To find which of 11 crystals that contain caesium reaches a minimum direct gap of 2.880 eV within 0.200 eV, calculations with HSE06@PBE in GPAW are made candidate by candidate. The crystal structures had been relaxed with PBE before these calculations.

The following table gives the known mean atomic mass of each candidate.

| candidate | structure | mean atomic mass (u) |
|---|---|---|
| Cs3Rb2KBr3Cl3 | Cmm2 | 79.6 |
| Cs2PbO3 | Cmc2_1 | 86.8 |
| Cs2NaBiF6 | Fm-3m | 61.2 |
| Cs3KAg2Bi2 | Pm | 133.9 |
| Cs2TaNbO6 | Pmm2 | 63.6 |
| CsRb3Br2F2 | I4/mmm | 73.4 |
| Cs4RbBr2F3 | P4/mmm | 83.4 |
| Cs2Ge2I3Cl3 | P-4m2 | 89.8 |
| CsSnBr3 | cubic perovskite | 98.3 |
| CsBa2AsCl2 | P-6m2 | 92.2 |
| Cs2SnI4Br2 | Imm2 | 116.9 |

Since earlier results for crystals that contain caesium show a higher mean atomic mass mostly going with a smaller minimum direct gap, the candidates are chosen accordingly.

1. The search starts with Cs4RbBr2F3, which gives 5.281 eV.
2. Too high a result calls for a higher mean atomic mass, and Cs2SnI4Br2, with 116.9 u, gives 1.248 eV.
3. On a straight line through the two latest results, the target lies near a mean atomic mass of 103.3 u. Among the remaining candidates, CsSnBr3 (98.3 u) is closest and yields 1.244 eV.
4. Here the rule of thumb fails: CsSnBr3 moved the result away from the target, and the mean atomic mass is clearly not all that counts. The search proceeds. Since the result is too low, the next candidate has a lower mean atomic mass. This is Cs2PbO3, at 86.8 u, and it gives 2.793 eV.

The crystal thus meets the target within the tolerance, and the search ended.